# Which pressure gives Ga4Bi2SbP (I-42m) the wanted lattice parameter a

Which pressure puts the lattice parameter a of Ga4Bi2SbP (I-42m) at 5.950 Å, allowing 0.003 Å either way? Runs with PET-MAD-S 1.6+D3(BJ) in UPET 0.3.1 provide the answer. Runs were possible at a fixed set of values, namely 0, 0.5, 1, 1.5 and 2 GPa.

A first run at 0 GPa returns 6.020 Å. A known effect guides the next step: pressure usually shortens the lattice parameters. The value so far is too high. So the search moves to 1 GPa. That run gives 5.983 Å. By a linear estimate, the target lies near 1.89 GPa. The next run uses the closest setting, 2 GPa. It returns 5.950 Å. That is within the tolerance, so the search ends here.